The biaxial strain in the (001) plane at which the in-plane stress of SrCaTi2O6 (Cmmm) reaches -5.4 GPa, within 0.7 GPa, is determined from r2SCAN calculations performed with the unnamed plane-wave code. Only the settings -2, -1, +1 and +2 % were accessible to the calculations.

The first run, at -1 %, gives -3.3 GPa. The current value was too high. Given that more stretching needs more tensile stress, a run at -2 % was carried out, and -6.9 GPa was found. No setting meets the tolerance. The neighbouring settings -2 % and -1 % give results either side of the target of -5.4 GPa, but neither lies close enough. The nearer is -2 %, with -6.9 GPa, and a straight line between the two results reaches -5.4 GPa at about -1.6 %.